**AlF3 (ReO3 type): adjusting the biaxial strain in the (111) plane to obtain a set volume per atom**

For AlF3 (ReO3 type), the biaxial strain in the (111) plane was varied to bring the volume per atom to 11.69 Å³, within 0.02 Å³. Each run was a PBEsol calculation in VASP. For this question, the available settings were -0.75, 0, +0.75 and +1.5 %, and each run used one of these values.

The search began at 0 %, with a result of 11.74 Å³.

At this point the value was too high. From physics, stretching a crystal usually gives it more volume. Following this, −0.75 % was run next and gave 11.65 Å³.

Although the target of 11.69 Å³ fell between the results of −0.75 % and 0 %, neither of these neighbouring settings came within the tolerance, so the search found no setting. The nearest result was 11.65 Å³, obtained with −0.75 %. Linear interpolation placed the target at roughly −0.42 %.